Goal: an in-plane stress of −10.6 GPa (within 1.0 GPa) for AlInO3 (R3c), reached by changing the biaxial strain in the (0001) plane. Calculations were done with LDA in CP2K. The possible settings were -2, -1, +1 and +2 %, and runs were restricted to these.

The first run, at +1 %, gave 4.8 GPa.
Because more stretching needs more tensile stress and the last result was too high, the next setting followed directly: −1 %. Its run gave −5.0 GPa.
Following a straight line through the last two points, the target should be reached near −2.1 %. We used −2 %, the nearest available setting, and obtained −10.3 GPa.
With that, the target was met and the search was closed.